## Search among crystals that contain magnesium for a given band gap

Among 13 crystals that contain magnesium, one with a band gap of 4.44 eV, within 0.08 eV, is sought. The band gap is obtained with vdW-DF in SIESTA, one candidate per run. Earlier calculations provide the formation energy of all candidates. They are collected in the table below.

| candidate | structure | formation energy (eV/atom) |
|---|---|---|
| Mg2ZnCdO4 | R3m | −2.1622 |
| Li2Mg | cubic Laves | −0.0103 |
| MgSi2GeN4 | I-4 | −0.7501 |
| CaMg3 | Fm-3m | −0.0759 |
| SrMg3 | Fm-3m | −0.0619 |
| LaMg3 | Fm-3m | −0.1269 |
| MgO | rock salt | −2.9470 |
| MgCdSeS | P3m1 | −1.1620 |
| Mg8Si3Ge | Pm-3m | −0.2259 |
| MgZrSeC | P3m1 | −0.3847 |
| MgSe | rock salt | −1.3660 |
| MgZn2 | cubic Laves | −0.1524 |
| MgTaO3 | cubic perovskite | −2.5531 |

The candidates are crystals that contain magnesium. For such crystals that contain magnesium, earlier results link a higher formation energy with a smaller band gap in most cases. The choice relies on this link.

MgCdSeS is calculated first and gives 1.23 eV.

Below target. Next is MgTaO3, chosen for its lower formation energy (−2.5531 eV/atom), with the result 0.00 eV.

The rule of thumb fails for MgTaO3, whose result lies further from the target. The formation energy is thus not decisive on its own, and further candidates are calculated. Since the value is below the target, a crystal with a lower formation energy is chosen next. This is MgO (−2.9470 eV/atom), which gives 4.39 eV.

With this result the target of 4.44 eV is met, and the search stops after three runs.